Among 10 crystals that contain indium, which one reaches a bulk modulus of 152.71 GPa within 5.00 GPa? The bulk modulus is calculated for a single candidate at a time, using MACE-MPA-0 in MACE. For each candidate, the mean nearest-neighbour distance is available from previous calculations and is listed below.

```json
[
  {"candidate": "MgZnAl3InO8 (Cm)", "mean nearest-neighbour distance (Å)": 1.927},
  {"candidate": "Ga2InC2 (I4/mmm)", "mean nearest-neighbour distance (Å)": 2.226},
  {"candidate": "In4SbAsP2 (Cm)", "mean nearest-neighbour distance (Å)": 2.626},
  {"candidate": "ScZn3InO6 (R3m)", "mean nearest-neighbour distance (Å)": 2.019},
  {"candidate": "Al2In2Sb3As (Amm2)", "mean nearest-neighbour distance (Å)": 2.651},
  {"candidate": "In2Co3Cu3Ag3Pd (P3m1)", "mean nearest-neighbour distance (Å)": 2.591},
  {"candidate": "GaIn5As5P (Cm)", "mean nearest-neighbour distance (Å)": 2.594},
  {"candidate": "In5As4N (R3m)", "mean nearest-neighbour distance (Å)": 2.522},
  {"candidate": "AlIn2Fe3Co6 (Immm)", "mean nearest-neighbour distance (Å)": 2.483},
  {"candidate": "Al4In2Sb3As3 (Cm)", "mean nearest-neighbour distance (Å)": 2.572}
]
```

To choose the next candidate, we rely on a trend seen in earlier results for crystals that contain indium: a larger mean nearest-neighbour distance mostly comes with a lower bulk modulus.

The first candidate is In4SbAsP2, and its bulk modulus comes out as 53.70 GPa. The value is too low. ScZn3InO6 has a smaller mean nearest-neighbour distance, namely 2.019 Å, so it comes next, giving 129.37 GPa. The result is below the target, so we pick a crystal with a smaller mean nearest-neighbour distance. MgZnAl3InO8, at 1.927 Å, gives 172.46 GPa. The results so far and the rule that guided the search indicate that the crystal we are after should have a mean nearest-neighbour distance between 1.927 Å and 2.019 Å. None of the untried candidates falls in that range, so the search ends here without a match. The closest result was that of MgZnAl3InO8, at 172.46 GPa.